Problem: which of 11 crystals that contain molybdenum has a Young's modulus of 230.8 GPa, within 10.0 GPa? The Young's modulus is calculated with MACE-MPA-0 in MACE 0.3.16, one candidate at a time.

Previous calculations provide the volume per atom of all candidates. They are collected in the following table.

| candidate | volume per atom (Å³) |
|---|---|
| Hf3WMo2N6 (P3) | 11.531 |
| Fe2Mo2N (P4/mmm) | 11.995 |
| Ta2MoN3 (R32) | 10.618 |
| Zr2HfMoN4 (Cm) | 11.874 |
| La2ZnMo3O10 (I-4m2) | 13.709 |
| Re2WMoO12 (P4mm) | 14.028 |
| TiMoN2 (Pmm2) | 9.824 |
| Cs2MoCl6 (Fm-3m) | 34.831 |
| CrW3Mo2N6 (C2/m) | 9.761 |
| TaCo6Mo (P4/mmm) | 11.893 |
| Ba2MoGeO6 (P4/mmm) | 13.492 |

The choice is guided by earlier results for crystals that contain molybdenum: in these, a larger volume per atom mostly comes with a lower Young's modulus. First candidate: Ba2MoGeO6, with 187.3 GPa. Since the value is below the target, we move to a smaller volume per atom and take Zr2HfMoN4, whose volume per atom is 11.874 Å³. The result is 297.6 GPa. The value is above the target. The next candidate, Fe2Mo2N, has a larger volume per atom of 11.995 Å³ and yields 233.1 GPa. The result is within the tolerance, so this is the crystal that was looked for.